CaTe (rock salt): setting the volume per atom through the choice of share of Te replaced by Se

I searched for the share of Te replaced by Se that gives CaTe (rock salt) a volume per atom of 32.65 Å³, accepting a deviation of 0.30 Å³. All runs used PET-MAD-S 1.6 with UPET 0.3.1. Please keep in mind that only 0, 25, 50, 75 and 100 % can be computed. Intermediate settings are not accessible.

At 25 %, the calculation gives 31.03 Å³.

Because the result is too low and the trend is not yet known, I ran a second calculation at 75 %. The result was 27.84 Å³.

This took the value further from the target. A run on the other side, at 0 %, gave 32.55 Å³.

With the result inside the tolerance, the search stops at this point.